The aim is to find, among 10 crystals of space group F-43m, one with a density of states near the Fermi level of 0.53 states/eV per atom to within 0.02 states/eV per atom. Candidates are calculated one after another using PBE in FLEUR. The geometries come from an earlier relaxation with r2SCAN.

For all candidates, the mean atomic mass is known already, as listed here.

```
candidate  mean atomic mass (u)
AuHg2Bi                   201.8
InAuPdSn                  134.2
SrNbTlWO6                  66.5
Li2AuSb                    83.2
InAuPdBi                  156.8
Mg2InTl                    92.0
InAuPdSb                  135.0
KSrNbWO6                   49.9
Mg2AlTl                    70.0
Mg2GaTl                    80.7
```

Earlier results for crystals of space group F-43m show that those with a higher mean atomic mass mostly have a higher density of states near the Fermi level, and this guides the choice.

As a starting point, InAuPdSb is calculated, giving a density of states near the Fermi level of 0.79 states/eV per atom. Too high a result leads to Li2AuSb, a candidate with a lower mean atomic mass (83.2 u). The calculation gives 0.08 states/eV per atom. Joining the last two results by a straight line gives a mean atomic mass of roughly 116.0 u for the target. With a mean atomic mass of 134.2 u, InAuPdSn is the closest of those left, and its result is 0.52 states/eV per atom. With this value inside the tolerance, the search is complete after three runs.